Mean nearest-neighbour distance of GaN (zinc blende) as a function of strain along [110] under uniaxial stress

The strain along [110] under uniaxial stress is sought at which GaN (zinc blende) has a mean nearest-neighbour distance of 1.9348 Å, with a tolerance of 0.0006 Å. Calculations with PBEsol in VASP 6.6.1 decide the question. The set of permitted settings is restricted to -2.4, -1.6, -0.8 and 0 %.

At −1.6 % the calculation yields 1.9384 Å. The current result is too high, and stretching a crystal usually moves its atoms apart. The search therefore moves to −2.4 %. Result: 1.9344 Å. With this result the target of 1.9348 Å is reached within the tolerance, and the search stops. An interpolation between the runs puts the setting that gives exactly 1.9348 Å near −2.320 %.